The task is to pick from 12 crystals that contain lead one whose effective electron mass is 0.135 mₑ, to within 0.030 mₑ. I run PBE calculations in FLEUR for one candidate after another. The structures used here had already been relaxed with PBEsol.

Here is the minimum direct gap of each candidate as known from earlier calculations.

```
candidate          structure  minimum direct gap (eV)
CsPbCl3     cubic perovskite                    1.957
PbClF                 P4/nmm                    3.514
MgHfTiPbO6             F-43m                    1.780
PbF2                fluorite                    4.563
BaHf2PbO6             P4/mmm                    3.586
Ba3Pb2O7              I4/mmm                    0.867
CsPbBrCl2             P4/mmm                    1.629
Li8PbO6                  R-3                    2.734
CdPb3Se3S                R3m                    0.432
PbCl2               fluorite                    4.009
PbTe               rock salt                    0.715
HfTiPb2O6                R3m                    2.759
```

Earlier results for crystals that contain lead show that those with a larger minimum direct gap mostly have a larger effective electron mass. I use this to choose the next candidate.

I start with BaHf2PbO6, whose effective electron mass comes out as 0.823 mₑ. To bring the value down I need a smaller minimum direct gap, so I calculate CdPb3Se3S (0.432 eV) and find 0.135 mₑ. The result is within the tolerance, so this is the crystal I wanted.